The biaxial strain in the (100) plane that brings the minimum direct gap of HfSnO4 (Pmma) to 3.85 eV ± 0.02 eV is sought, using r2SCAN in VASP 6.6.1. Runs are possible only at -4.5, -3, -1.5 and 0 %.

The first run, at 0 %, gives 3.69 eV. The opening run at the end of the available range fell short of the target. With one side excluded, -1.5 % is tried next. It gives 3.84 eV. The target is met within the tolerance, which ends the search.